# Screening films with (001) faces that contain niobium for a specified surface energy

To find which of 12 films with (001) faces that contain niobium reaches a surface energy of 2.71 J/m² within 0.08 J/m², the surface energy is calculated for one candidate after another with PBEsol in Quantum ESPRESSO 7.5. The table lists the mean nearest-neighbour distance of every candidate, taken from earlier calculations.

```
candidate      crystal structure    film  mean nearest-neighbour distance (Å)
NbO2(001)                   C2/m  12.6 Å                                1.917
NbIrSi(001)                 Pnma  10.9 Å                                2.468
Ti2NbN3(001)              I4/mmm   6.4 Å                                2.073
NbPS(001)                   Immm   5.9 Å                                2.420
Nb2CrCN2(001)               Immm  13.8 Å                                2.087
HfNb2CN2(001)               Immm   4.7 Å                                2.157
Nb3CN2(001)                 Immm   4.7 Å                                2.133
Ti4NbN5(001)                Immm  22.6 Å                                2.070
LaNbO4(001)               I4_1/a  11.5 Å                                1.953
LiNbO3(001)                 C2/c  19.6 Å                                1.901
NbAlO4(001)                 C2/m  18.5 Å                                1.864
ScNbO4(001)                 P2/c  10.1 Å                                1.916
```

Earlier results for films with (001) faces that contain niobium show that those with a larger mean nearest-neighbour distance mostly have a higher surface energy. This guides the choice.

Run 1 is NbO2(001). Its surface energy is 0.94 J/m². The value is below the target, so NbIrSi(001) comes next. Its mean nearest-neighbour distance, 2.468 Å, is larger, and its result is 3.13 J/m². From the last two points, a linear estimate points to a mean nearest-neighbour distance of roughly 2.362 Å. NbPS(001), with 2.420 Å, is the nearest candidate left. Its result is 1.57 J/m². The search ended without a match. The wanted crystal should have a mean nearest-neighbour distance between 2.420 Å and 2.468 Å. None of the untried candidates lies in this interval. Closest: NbIrSi(001), with 3.13 J/m².